The question is which of 9 crystals of space group Cm that contain nitrogen has a mean nearest-neighbour distance of 2.221 Å, within 0.010 Å. The mean nearest-neighbour distance is calculated with PET-MAD-S 1.6 in UPET 0.3.1, one candidate at a time. Each candidate's mean atomic mass, which is known in advance, appears in the following table.

```
candidate,mean atomic mass (u)
Al2InN3,35
AlGa4InN6,42
Ta2Nb3N5,71
MgGe2SnN4,43
ZrHf5AlGaN2,111
Nb2V2N5,40
In5BN6,56
Zr3NbMo2N6,54
Al2GaIn3As3N3,61
```

For crystals of space group Cm that contain nitrogen, earlier calculations indicate that the mean nearest-neighbour distance is mostly larger where the mean atomic mass is higher. The search made use of this. For AlGa4InN6, the first crystal calculated, the mean nearest-neighbour distance is 1.941 Å. This is too low, so a crystal with a higher mean atomic mass is taken next: Al2GaIn3As3N3, with a mean atomic mass of 61 u. It gives 2.107 Å. A straight line through the last two results puts the target at a mean atomic mass of about 74 u. Of the remaining candidates, Ta2Nb3N5 comes closest with 71 u, and it gives 2.216 Å. This crystal is therefore the one that was sought, and the search ended there.